## Candidate selection for a required density among crystals that contain sulfur

This memo sets out a search among 8 crystals that contain sulfur for a density of 5.3 g/cm³ within 0.1 g/cm³, calculating one candidate at a time with r2SCAN in the unnamed plane-wave code. For guidance, the mean atomic mass of each candidate, already known, is tabulated below.

```
candidate   structure  mean atomic mass (u)
PdPt3TeS3          Pm                 114.4
Be2GaCuS4       I-42m                  34.9
V2S5             C2/c                  37.5
CdSbS2Br         C2/m                  75.6
Be3CdSeS3         R3m                  39.3
Ga2Cu2Se3S         C2                  66.9
Cd3Se2S            Cc                  87.9
Be2SeS          P-4m2                  32.3
```

Earlier results for crystals that contain sulfur show that those with a higher mean atomic mass mostly have a higher density. This guides the choice of candidates.

1. PdPt3TeS3 was calculated first and gives 9.2 g/cm³.
2. Being too high, this points towards a lower mean atomic mass. The candidate Be3CdSeS3, with a mean atomic mass of 39.3 u, gives 3.7 g/cm³.
3. The straight line through the two latest results meets the target at a mean atomic mass of about 61.1 u. Among the remaining crystals Ga2Cu2Se3S, with 66.9 u, is closest, and its result is 5.3 g/cm³.

The result lies within tolerance of the target of 5.3 g/cm³, so the search closes with this crystal.